Searching crystals that contain bismuth for a wanted formation energy

Here we search 13 crystals that contain bismuth for a formation energy of -1.023 eV/atom. The tolerance is 0.090 eV/atom. We calculate one candidate after the other with PBEsol in VASP. We already know the volume per atom of each candidate from earlier calculations:

\begin{tabular}{lrr}
\hline
candidate & structure & volume per atom (Å³) \\
\hline
In3Au2Bi & R3m & 24.66 \\
SnBiSbTe4 & C2/m & 31.21 \\
AlFeBi2O6 & Fm-3m & 10.61 \\
Rb3Bi & P6\_3/mmc & 47.78 \\
AlBBiAs & R3m & 21.82 \\
NiPbBi2O6 & R3 & 13.65 \\
Ga2In2Bi3As & Pmm2 & 32.23 \\
Ba3BiN & P6\_3/mmc & 32.67 \\
Ba2RuBiO6 & Fm-3m & 15.05 \\
YBiSeO2 & Cmcm & 17.60 \\
Y3BiSe2O4 & Amm2 & 17.37 \\
Zn4Bi2S & P4/mmm & 23.93 \\
ScFe2BiO6 & C2/m & 10.42 \\
\hline
\end{tabular}

Earlier results give us a rule of thumb for crystals that contain bismuth. When the volume per atom is larger, the formation energy is mostly higher too. This guides which candidate we try.

We start with Ga2In2Bi3As. The result is 0.022 eV/atom. We are above the target. So we look for a smaller volume per atom. AlBBiAs, at 21.82 Å³, gives 0.204 eV/atom. For AlBBiAs, the value went the wrong way. The rule of thumb did not hold here. The volume per atom is only part of the story, so we continue. We are above the target. So we look for a smaller volume per atom. ScFe2BiO6, at 10.42 Å³, gives -1.570 eV/atom. Using a straight line through the last two results, we aim for a volume per atom near 13.94 Å³. The best match left is NiPbBi2O6, at 13.65 Å³. It gives -1.035 eV/atom. Target met: NiPbBi2O6 comes out at -1.035 eV/atom. In total we made four runs.